Using LDA in SIESTA 5.4.2, we look for the biaxial strain in the (0001) plane that brings the density of PtTe (R-3m) to 11.893 g/cm³, within 0.010 g/cm³. We can run calculations at -1, 0, +1 and +2 % and at no other settings.

We start at 0 %, which gives 12.035 g/cm³. So far the result is too high, and we know that stretching a crystal usually lowers its density. That points to +2 % as the next setting. It gives 11.893 g/cm³. The result lies within the tolerance, which ends the search after two runs.